Here's a search for the biaxial strain in the (0001) plane at which Ge (P6_3/mmc) has an in-plane stress of 2.5 GPa (tolerance 0.4 GPa). All runs are PBEsol, done in VASP 6.6.1. For reference, the setup only allows runs at -2.4, -1.2, +1.2 and +2.4 %.

The first setting tried is +2.4 %, which gives 3.6 GPa. As the value is too high and more stretching needs more tensile stress, the search shifts to −1.2 %. That run gave −2.2 GPa.

From the last two runs, a linear estimate gives about +1.7 %. The next run is at +1.2 %, the closest setting available, and it gives 1.8 GPa. So the search ends without a match. The results for +1.2 % and +2.4 % bracket 2.5 GPa, but both are outside the tolerance. The nearest is +1.2 % at 1.8 GPa, and a linear interpolation suggests the target would be reached at about +1.7 %.